For WN (WC type), the question is which share of W replaced by Mo gives a volume per atom of 10.00 Å³ within 0.01 Å³. It is answered with HSE06 calculations, run in the unnamed code. Calculations can be run only at the settings 0, 25, 50, 75 and 100 %, so the answer has to be taken from among these values.

The first run, at 50 %, gives 9.97 Å³.

The value is too low, but one run alone does not show the direction. A run at 100 % follows and gives 9.85 Å³.

Going in the other direction, the next run at 0 % gives 10.03 Å³.

The last two results, joined by a straight line, reach the target at about 17 %. A run at 25 %, the nearest setting, gives 10.00 Å³.

The result lies within the tolerance, and the search stops here.